## Setting the volume per atom of Ba3Au2 (R-3) by way of the biaxial strain in the (0001) plane

At which biaxial strain in the (0001) plane does the volume per atom of Ba3Au2 (R-3) reach 35.58 Å³, within 0.07 Å³? Calculations with PBEsol in the unnamed code should answer this. The choice is limited to -2, -1, 0, +1 and +2 %. Settings in between can't be run.

We start at 0 % and get 35.90 Å³.

We are too high at the moment. Since stretching a crystal usually gives it more volume, -1 % is the sensible next step. It comes out at 35.57 Å³.

That matches 35.58 Å³ within the tolerance, so no more runs are needed.

By interpolation between the runs, the exact target of 35.58 Å³ would lie at about -0.97 %.